# Finding the strain along [001] under uniaxial stress at which Sr3Zr2HfO9 (P4/mmm) reaches a chosen volume per atom

Our question concerns Sr3Zr2HfO9 (P4/mmm): what strain along [001] under uniaxial stress brings its volume per atom to 14.239 Å³, give or take 0.010 Å³? To find out, we run r2SCAN calculations in VASP. The calculations in this exercise can only be run at the following settings: -1, 0, +1 and +2 %.

At 0 %, where we start, the calculation gives 14.146 Å³. Our current result is too low, and we know that stretching a crystal usually gives it more volume. This tells us which side of the range to search, and the next run, with +2 %, gives 14.326 Å³. A linear estimate from the last two runs puts the target at roughly +1.0 %. The nearest setting available is +1 %, which gives 14.236 Å³. Since the value now falls within the tolerance, no further runs are needed, and the search finishes after three runs.